Here the question is which crystal among 13 crystals that contain indium reaches a Young's modulus of 282.3 GPa, within 4.0 GPa. We calculate the Young's modulus candidate by candidate with MACE-MPA-0 in MACE. The following table shows the formation energy for each candidate, as obtained in earlier calculations.

```
candidate      structure  formation energy (eV/atom)
In4Te2SeS             Pm                      -0.369
Li4InAu2Sn           R3m                      -0.509
GaIn3SbP3           Amm2                      -0.217
La2InCu           P4/mmm                      -0.329
Sc2AlIn3N6            P1                      -0.756
Al3In2Sb4As         Imm2                      -0.172
In4AuPdSb4          C222                      -0.125
AlGa3InSb5          Imm2                      -0.150
CaIn3         Cu3Au type                      -0.337
Y3Sc2InN6           C2/m                      -1.424
In6As3P2N           P3m1                      -0.101
Al3GaInAs2P3          Pm                      -0.445
AlInSe2           P4/mmm                      -0.390
```

The choice of candidates is guided by earlier results for crystals that contain indium, in which a higher formation energy mostly comes with a lower Young's modulus. We start with AlInSe2, whose Young's modulus comes out as 52.9 GPa. Too low. A crystal with a lower formation energy should bring us closer, so we try Y3Sc2InN6 with -1.424 eV/atom, which gives 283.5 GPa. This crystal is therefore the one we were looking for, and the search ends here.